This search went through 12 crystals that contain silicon to find one with a longitudinal speed of sound of 4.194 km/s, within 0.200 km/s, with the longitudinal speed of sound obtained for each candidate in turn from PBE calculations in GPAW.

We started from the mean nearest-neighbour distance of the candidates, which earlier calculations had already provided, as given below.

```
candidate     structure  mean nearest-neighbour distance (Å)
SiC           NiAs type                                2.044
HfPtSi     half-Heusler                                2.645
MgZnSi2O6            R3                                1.838
SiGe3C4           P-43m                                1.944
Si3SnC4           P-43m                                1.953
BaSi2            P6/mmm                                2.779
SiGeSn2O8          Immm                                1.885
IrMoSi     half-Heusler                                2.534
Si3As4            P-43m                                2.428
Si6SnC              R3m                                2.180
Si4GeSn           I-4m2                                2.438
MgSiO3              R3c                                1.826
```

Among crystals that contain silicon, earlier results indicated that the longitudinal speed of sound was mostly lower where the mean nearest-neighbour distance was larger. The search was guided by this.

The first candidate was MgZnSi2O6, whose longitudinal speed of sound came out at 8.429 km/s. That was too high, so a crystal with a larger mean nearest-neighbour distance came next: IrMoSi, whose mean nearest-neighbour distance was 2.534 Å. It gave 5.400 km/s. The result was above the target, and we moved to a larger mean nearest-neighbour distance with BaSi2 (2.779 Å), which gave 4.184 km/s. With this result close enough to 4.194 km/s, the search among the crystals was complete.